**Setting the density of Zr4CN3 (Cmmm) by variation of strain along [001] under uniaxial stress**

The question addressed was at what strain along [001] under uniaxial stress the density of Zr4CN3 (Cmmm) would be 7.411 g/cm³, with a tolerance of 0.007 g/cm³. It was answered by a series of LDA calculations in CP2K 2026.2. Runs were possible only at the following settings: -2, -1, 0, +1 and +2 %.

Starting at +2 %, the calculation gave a value of 7.304 g/cm³. The current value was too low, and because stretching a crystal usually lowers its density, the search turned to the side this implied. At +1 % the result was 7.341 g/cm³. A linear estimate put the target at approximately −0.9 %. The closest setting that could be used was −1 %, where the result was 7.413 g/cm³. The value was within the tolerance, so the search concluded after three runs.